The task is to find which of 10 crystals of space group Cm has a band gap of 0.5 eV, within 0.1 eV. The band gap is calculated for one candidate at a time, with PBEsol in VASP. A prior relaxation with PBE provided the structures for these calculations.

The mean atomic mass is known for all candidates. The table lists it.

```
candidate      mean atomic mass (u)
Ti2Nb3CrN6                    42.54
Ga2SiGeO7                     32.01
ZnCdSn2O4                     59.90
Al4In2As5P                    61.93
Si13Ge3                       36.44
SiGe3Sn2                      80.57
La4Lu2ScAlO12                 58.48
ZrCu                          77.39
NaZr2HO5                      31.83
Ge3Sn5                       101.43
```

The choice of candidates is guided by earlier results. For crystals of space group Cm, those with a higher mean atomic mass mostly have a smaller band gap.

The search starts with Ti2Nb3CrN6. The result is 0.0 eV. This result is too low. A crystal with a lower mean atomic mass is therefore next. This is NaZr2HO5, with a mean atomic mass of 31.83 u. It gives 2.8 eV. A linear estimate gives about 40.63 u for the mean atomic mass. Among the remaining crystals, Si13Ge3 at 36.44 u is nearest. It gives 0.5 eV. The tolerance is met. The search ends after three runs.